Question: which of 15 crystals of four elements has a mean nearest-neighbour distance of 2.520 Å, within 0.050 Å? The mean nearest-neighbour distance is calculated for one candidate at a time with PET-MAD-S 1.6+D3(BJ) in UPET.

Each candidate's mean atomic mass is already available:

```
candidate    structure  mean atomic mass (u)
TiSi2SnS8        P-42m                 39.94
K4AgAuP2          C2/m                 65.40
NbReMoS6            Cm                 63.05
Al4TeSeS2         P3m1                 47.33
Na3Li3I2Cl4       P2/m                 40.45
Ti3Pt3SiGe2       C222                100.24
YSc2In2N5         Imm2                 47.85
Be2GaCuS4        I-42m                 34.94
Al2B4AsN5         Amm2                 20.18
AlAgHg2Te4       I-42m                130.80
ScGaIn2N4           P1                 50.04
MgZn4SeS4          R3m                 49.30
Zn2HgTe2Se        Imm2                110.92
ZrHf3Sn4S16       P2/m                 67.27
GaH4NF4         I4/mcm                 16.38
```

The choice of candidate relies on earlier results for crystals of four elements, in which a higher mean atomic mass mostly came with a larger mean nearest-neighbour distance.

For GaH4NF4, calculated first, the result is 1.445 Å. A higher mean atomic mass should raise the result. Candidate Zn2HgTe2Se (110.92 u) gives 2.588 Å. Linear estimate from the last two results: mean atomic mass about 105.30 u. Closest remaining candidate Ti3Pt3SiGe2 (100.24 u) gives 2.537 Å. This crystal meets the target within tolerance, found after three runs. End of search.